Search among 9 crystals of space group R-3m that contain tellurium for a Grüneisen parameter of 2.89, tolerance 0.04. Each candidate run separately with PET-OMAD-S in UPET. Formation energy of the candidates, from earlier calculations:

```
candidate,formation energy (eV/atom)
CsYTe2,-1.41
KYTe2,-1.40
CdPb3Te4,-0.34
TlSbTe2,-0.20
LiSbTe2,-0.44
AgSbTe2,-0.08
NaSbTe2,-0.43
AgBiTe2,-0.14
LiYTe2,-1.32
```

Among crystals of space group R-3m that contain tellurium, earlier results link a higher formation energy to a larger Grüneisen parameter in most cases. The choice follows this.

Began with AgBiTe2, which gives 2.44. Too low a result points to a higher formation energy, and AgSbTe2, at -0.08 eV/atom, is calculated next, yielding 2.87. This crystal is the one we wanted. Search done after two runs.